### MgGeN2 (R-3m): choosing the strain along [0001] under uniaxial stress to reach a given mean nearest-neighbour distance

Calculations with UPET at the PET-OMAD-S level were used to find the strain along [0001] under uniaxial stress for which the mean nearest-neighbour distance of MgGeN2 (R-3m) lies within 0.0006 Å of 2.0829 Å. Only a fixed set of settings could be run, namely -0.8, 0, +0.8 and +1.6 %.

The first run, at 0 %, gave 2.0791 Å.

The last result was too low, and because stretching a crystal usually moves its atoms apart, the following run used +0.8 %. It returned 2.0829 Å.

Since this value lies within the tolerance, no further runs were needed, and the search took two runs in total.